The question was at which biaxial strain in the (0001) plane the density of SiC (P6_3mc) would be 3.092 g/cm³, with a tolerance of 0.008 g/cm³. It was answered by runs with BLYP in Quantum ESPRESSO 7.5. Only the settings 0, +1, +2 and +3 % were open to calculation.

The search began at +3 %, where the calculation gave 2.923 g/cm³.

The result up to this point was too low. Because stretching a crystal usually lowers its density, the setting was changed to +2 %. This gave 2.977 g/cm³.

From the last two runs, a linear estimate placed the target at roughly -0.1 %. The nearest setting available was 0 %, which gave 3.088 g/cm³.

This met the tolerance, and the search stopped after three runs.